The task is to find, among 11 films that contain antimony, a crystal whose electron affinity is 5.16 eV, allowing a deviation of 0.04 eV. We calculate the candidates one after another with PBEsol in VASP.

We start from earlier calculations, which provide the mean nearest-neighbour distance of each candidate. The following table summarizes them.

```
candidate           crystal structure                     film  mean nearest-neighbour distance (Å)
AlIn2Sb3(010)                    Imm2                   13.6 Å                                2.725
BiSbTe2Se(010)                     Cm                    4.2 Å                                2.712
Al3Ga2Sb4As(11-20)                R3m                    4.3 Å                                2.555
Al4SbAs2P(010)                     Cm                    6.1 Å                                2.429
BaCd2Sb2(10-11)                 P-3m1                   11.0 Å                                2.940
Al2Ga2InSb5(11-20)                R3m                    8.8 Å                                2.668
In2SbAs(11-20)                    R3m                    8.9 Å                                2.675
Al7Sb2As5(110)                      –  14 Å, Sb at the surface                                2.466
AlInSbP(11-20)                   P3m1                    8.5 Å                                2.464
Ga2In2SbAs3(11-20)                R3m                    8.5 Å                                2.534
Ga3SbAs2(11-20)                  P3m1                    8.2 Å                                2.474
```

Earlier results for films that contain antimony show that those with a larger mean nearest-neighbour distance mostly have a smaller electron affinity. We use this trend to guide our choice.

The first candidate is Ga2In2SbAs3(11-20), with a calculated electron affinity of 3.94 eV.

The result falls short of the target. Following the rule of thumb, we move to a smaller mean nearest-neighbour distance and calculate Al4SbAs2P(010), whose mean nearest-neighbour distance is 2.429 Å. The result is 5.15 eV.

Its value matches the target of 5.16 eV within the tolerance, so this crystal is the one we sought.